This search goes through 11 crystals of space group Cm that contain sulfur to find one with a Debye temperature of 183.78 K, within 4.00 K. The Debye temperature is calculated with PET-OMat-S+D3(BJ) in UPET, one candidate at a time. Here is the mean nearest-neighbour distance of every candidate, taken from earlier calculations:

\begin{tabular}{lr}
\hline
candidate & mean nearest-neighbour distance (Å) \\
\hline
ZnCd5SeS5 & 2.481 \\
Cd3HgTeSe2S & 2.618 \\
K2Na2H4Se3S & 1.923 \\
Cd3HgTe2SeS & 2.638 \\
Zn4Te3S & 2.489 \\
Cd5SnSeS5 & 2.557 \\
MgCd5SeS5 & 2.516 \\
ZnBeCdHgS4 & 2.291 \\
BeCd5SeS5 & 2.401 \\
Zn4Be2Cd3Hg3S12 & 2.316 \\
Cd5HgSeS5 & 2.550 \\
\hline
\end{tabular}

For crystals of space group Cm that contain sulfur, earlier results show a common pattern: when the mean nearest-neighbour distance is larger, the Debye temperature is mostly lower. Let's use that to pick candidates. As a first try, MgCd5SeS5 gives 214.63 K. That is too high, so next is a crystal with a larger mean nearest-neighbour distance: Cd3HgTe2SeS, at 2.638 Å. It gives 157.55 K. Next, we draw a straight line through the last two results. It meets the target near a mean nearest-neighbour distance of 2.582 Å, so we take Cd5SnSeS5, the closest remaining candidate at 2.557 Å, and get 180.39 K. Here we have found the crystal we wanted, after three runs.